The aim is to find the shear strain between [001] and [100] at which the band gap of Pb5Te4S (I4/mmm) reaches 0.67 eV, within 0.01 eV. Calculations with r2SCAN in VASP are used to answer this. The crystal structures used here had been relaxed beforehand with PBE. Only the settings 0, +1.12, +2.25 and +3.38 % were available for the runs.

Starting from +2.25 %, the first result is 0.62 eV. The first value lies below the target, but with only one point the direction is unclear. A second run at +1.12 % gives 0.67 eV. The result lies within the tolerance, and the search is complete after two runs.